The aim is to find the biaxial strain in the (001) plane at which the density of NiCu2Ag (P2) reaches 9.443 g/cm³, to within 0.030 g/cm³. This is answered with PBEsol calculations in the unnamed code. Runs may be carried out at 0, +1.5, +3 and +4.5 %, and at no other settings.

Starting at 0 % yields 9.786 g/cm³.

The value so far is too high. Since stretching a crystal usually lowers its density, the next setting lies on the side this indicates, and +3 % gives 9.437 g/cm³. The result is within tolerance, which concludes the search.